This entry records a search among 12 crystals that contain sulfur for one with a volume per atom of 24.282 Å³, within 0.400 Å³. Candidates are calculated one after another with r2SCAN+rVV10, using the unnamed plane-wave code. Each candidate's mean atomic mass is available beforehand and is given in the table.

```
candidate          mean atomic mass (u)
In6Se5S (Cm)                      92.99
Sn5PbSe2S4 (Amm2)                 90.58
ZrTiS4 (P4/nbm)                   44.56
ScAgS2 (P3m1)                     54.24
InAgS2 (Pna2_1)                   71.70
HfPtSe2S2 (P2/m)                  99.27
TaS2 (CdI2 type)                  81.69
AlCu2BS4 (I-4)                    36.64
ZrPdS4 (P2/m)                     54.31
ZnHg2SeS2 (P3m1)                 101.61
H2C6S2I2O (P-1)                   31.38
SiGeS4 (P-4m2)                    38.16
```

Earlier results for crystals that contain sulfur show that those with a higher mean atomic mass mostly have a larger volume per atom, which guides the choice of candidate.

1. The first candidate is In6Se5S, with a volume per atom of 28.946 Å³.
2. The result exceeds the target, so a crystal with a lower mean atomic mass is needed. ZrPdS4, with 54.31 u, gives 20.569 Å³.
3. Drawing a straight line through the two latest results gives a mean atomic mass of about 71.45 u. InAgS2, with 71.70 u, is the nearest of those remaining and gives 24.267 Å³.

With this result the crystal sought has been found, and the search ends.